The task is to find, among 8 sulfur-doped crystals that contain selenium, one with a gap between filled and empty levels of 0.60 eV, within 0.02 eV. Candidates are calculated one after another with rVV10 in the unnamed plane-wave code. The distance to the site's neighbours of each candidate is known from earlier calculations and is listed in the table below.

| candidate | crystal structure | defect | mean distance to neighbours (Å) |
|---|---|---|---|
| WMo2Te4Se2 | P3m1 | S-doped, cell of 63 atoms | 2.43 |
| GeSe | Pnma | S-doped, cell of 32 atoms | 2.50 |
| HfSe2 | CdI2 type | S-doped, cell of 27 atoms | 2.57 |
| Bi3SbTe5Se | R3m | S-doped, cell of 40 atoms | 2.84 |
| WMoTe2Se2 | P3m1 | S-doped, cell of 36 atoms | 2.46 |
| Sb2Te2Se | R-3m | S-doped, cell of 65 atoms | 3.03 |
| WMo3Te4Se4 | P3m1 | S-doped, cell of 36 atoms | 2.44 |
| Bi2Se3 | R-3m | S-doped, cell of 35 atoms | 3.07 |

We can use a trend from earlier results for sulfur-doped crystals that contain selenium: those with a larger distance to the site's neighbours mostly show a smaller gap between filled and empty levels. First, S-doped Bi2Se3 is calculated, with a result of 0.12 eV. This is too low, so we move to a crystal with a smaller distance to the site's neighbours: S-doped HfSe2, with 2.57 Å. It gives 0.45 eV. The result is too low. Going to a smaller distance to the site's neighbours leads us to S-doped WMo2Te4Se2 (distance to the site's neighbours 2.43 Å), with a result of 0.61 eV. That is within the tolerance, so the search ends with this crystal.